Calculations with LDA in GPAW are used to determine the pressure at which Ga3InTeSe3 (P3m1) attains a density of 5.95 g/cm³, to within 0.04 g/cm³. Only the settings 0, 1.5, 3 and 6 GPa are open to calculation, which means that the value in question has to be located within this fixed set.

The first run, at 0 GPa, gives 5.54 g/cm³.

It is known that pressure raises the density. With the current value too low, this fixes the side on which the search must continue, and the run with 3 GPa returned 5.98 g/cm³.

With this value inside the tolerance, the search comes to an end.